### Finding a crystal with a required band gap among crystals that contain zinc

The task is to find, among 10 crystals that contain zinc, a crystal whose band gap is 0.527 eV, allowing a deviation of 0.050 eV. We calculate the candidates one after another with PBEsol in GPAW. We start from earlier calculations, which provide the formation energy of each candidate. The following table summarizes them.

| candidate | structure | formation energy (eV/atom) |
|---|---|---|
| MgZn6CdO8 | Cm | −1.543 |
| ZnCu2SiTe4 | Aem2 | −0.091 |
| Zn3CdSe4 | P-43m | −0.631 |
| ZnHg3Se2S2 | Pm | −0.335 |
| ZnPbAsI | Pmm2 | −0.147 |
| Mg2ZnN2 | I4/mmm | −0.528 |
| BaZn2F6 | P-3m1 | −2.646 |
| Zn2SeS | P4/nmm | −0.476 |
| Zn3HgS4 | P-43m | −0.661 |
| ZrHfZn | I4mm | −0.178 |

For crystals that contain zinc, earlier results suggest a simple rule: where the formation energy is higher, the band gap is mostly smaller. We let this rule guide the search.

The first candidate is BaZn2F6, with a calculated band gap of 3.652 eV. Because this is too high, the next run is for Zn2SeS, a crystal with a higher formation energy (−0.476 eV/atom). It yields 0.000 eV. Assuming a straight line through the two most recent points, the target should correspond to a formation energy of about −0.789 eV/atom. We therefore calculate Zn3HgS4, whose formation energy of −0.661 eV/atom is closest, and obtain 1.272 eV. From a straight line through the last two results we estimate a formation energy of about −0.553 eV/atom. The best match among the remaining crystals is Mg2ZnN2 (−0.528 eV/atom), for which we find 0.359 eV. We are below the target, so we look for a lower formation energy. The choice falls on Zn3CdSe4, with −0.631 eV/atom, which gives 0.989 eV. In summary, the search closes without a result. The results so far and the guiding rule point to a formation energy between −0.631 eV/atom and −0.528 eV/atom, but no untried candidate lies in that range. Across five runs, the closest value was 0.359 eV, obtained for Mg2ZnN2.